We search 12 films that contain gallium for an ionisation energy of 4.99 eV, within 0.05 eV, running PBEsol in VASP on a single candidate at each step. For each candidate, earlier calculations supply the mean nearest-neighbour distance, shown in the table that follows.

| candidate | crystal structure | film | mean nearest-neighbour distance (Å) |
|---|---|---|---|
| Al2Ga2InAs5(11-20) | R3m | 4.1 Å | 2.42 |
| LiGaS2(11-20) | – | 8 Å, S at the surface | 2.23 |
| AlGaInP3(11-20) | P3m1 | 4.0 Å | 2.33 |
| Ga3SbAs2(100) | C2 | 6.2 Å | 2.48 |
| Sc2GaInO6(10-10) | P-3m1 | 8.7 Å | 2.03 |
| AlGaPN(11-20) | P3m1 | 8.6 Å | 2.00 |
| Al3Ga3Sb2As3P(010) | Cm | 6.1 Å | 2.46 |
| Al2Ga2GeO8(001) | C2/m | 7.6 Å | 1.82 |
| AlGaSbAs(11-20) | R3m | 10.5 Å | 2.50 |
| AlGa3InAs5(010) | Imm2 | 4.1 Å | 2.42 |
| Ga5Sb2As2P(11-20) | R3m | 6.2 Å | 2.46 |
| Ga3AlN4(010) | Cm | 4.7 Å | 1.85 |

The choice follows a trend in earlier results for films that contain gallium: where the mean nearest-neighbour distance is larger, the ionisation energy is mostly lower.

The search begins with Al2Ga2InAs5(11-20). Its ionisation energy comes out at 5.37 eV. This is too high, so the next candidate has a larger mean nearest-neighbour distance: Ga3SbAs2(100), at 2.48 Å. It gives 4.97 eV. This meets the target of 4.99 eV, and the search stops after two runs.